### Finding the biaxial strain in the (010) plane that gives Co2RhRu (Cm) a chosen volume per atom

The aim is to find the biaxial strain in the (010) plane at which Co2RhRu (Cm) has a volume per atom of 12.56 Å³, within 0.03 Å³. Each run is a PBE calculation in VASP. A run can be set up at -2, -1, 0, +1 and +2 %, but not at any other setting.

The first setting is 0 %, and it gives 12.43 Å³. The current result is too low, and stretching a crystal usually gives it more volume. The search therefore continues with +2 %, which gives 12.75 Å³. A straight line through the last two runs reaches the target at about +0.8 %. The nearest available setting is +1 %, which gives 12.58 Å³. This is within the tolerance, and the search ends after three runs.

The table below lists every run described above, in the order in which it was made.

```
strain (%)  volume per atom (Å³)
0                          12.43
2                          12.75
1                          12.58
```